At what biaxial strain in the (001) plane does the volume per atom of YSc2InN4 (P4/mmm) come to 12.2 Å³, within a tolerance of 0.1 Å³? Calculations with PBEsol in Quantum ESPRESSO are used to find out. For this question the available runs cover -1, 0, +1 and +2 % only.

The opening run is made at +1 % and comes out at 12.6 Å³.

Given that stretching a crystal usually gives it more volume, a result that is too high calls for a move toward 0 %. The run there gives 12.4 Å³.

By a linear estimate from the last two runs, the target should lie near -1.0 %. Using the closest available setting, -1 %, gives 12.2 Å³.

The value is close enough to the target of 12.2 Å³, which ends the search after three runs.